Using PBE+D3 in SIESTA 5.4.2, the band gap is calculated for candidates from 10 crystals of space group R3m in turn until one lies within 0.10 eV of 0.43 eV. The calculations use geometries relaxed earlier with PBEsol. Known values of mean atomic mass for all candidates are listed here.

```
candidate    mean atomic mass (u)
Mg3Al2O6                       20
ZnCdNCl                        57
Mg5Zn3O8                       28
Zn2TeSe                        84
Cd5Te4S                       110
Zn4HgTe2S3                     81
AlGa4Sb5                       91
In5BiSb4                      127
Ga5AsP4                        55
Al3Ga2SbAs4                    64
```

The candidates are crystals of space group R3m. For such crystals of space group R3m, earlier results link a higher mean atomic mass with a smaller band gap in most cases. The choice relies on this link.

The first calculation, for Mg3Al2O6, yields a band gap of 3.63 eV.

Above target. Next is Cd5Te4S, chosen for its higher mean atomic mass (110 u), with the result 0.44 eV.

The result matches the target of 0.43 eV within the tolerance, so this crystal is the one sought.